# Search for a target band gap among crystals of 5 elements

Which of 14 crystals of 5 elements has a band gap of 0.374 eV, within 0.090 eV? The band gap is calculated with LDA in GPAW, one candidate at a time. The crystal structures were relaxed beforehand with PBEsol. Known values of the mean atomic mass for all candidates are given below.

| candidate | structure | mean atomic mass (u) |
|---|---|---|
| BaSrHfTiO6 | P4/mmm | 55 |
| ZnCu2SnSe3S | P1 | 73 |
| AlGaIn2Sn8P4 | P-6m2 | 87 |
| Al12BiSb4AsP6 | Cm | 53 |
| AlGaIn2As3P | Cm | 73 |
| Cs6Y2ScAs3Se3 | P-62m | 99 |
| ScZr3Hf4Si4Ge4 | Cm | 90 |
| BaSrHfTiO6 | P4_2/mmc | 55 |
| AlGa2InAsP3 | Pm | 56 |
| BaSrCd2As4O14 | P1 | 44 |
| SnPbSb2Cl2O4 | Amm2 | 70 |
| AlGaIn2AsP3 | Cm | 62 |
| CdCuAgSnSe4 | I-4 | 90 |
| Ni2PtIrSi2Ge2 | Pm | 88 |

For crystals of 5 elements, earlier results link the mean atomic mass to the band gap: where the mean atomic mass is higher, the band gap is mostly smaller. The choice of candidates follows this.

The first candidate is BaSrCd2As4O14, with a band gap of 2.449 eV. With the value too high, the next candidate is AlGaIn2Sn8P4, with a higher mean atomic mass (87 u). It yields 0.000 eV. With the value too low, the next candidate is AlGaIn2As3P, with a lower mean atomic mass (73 u). It yields 0.343 eV. This is the crystal sought. The search took three runs.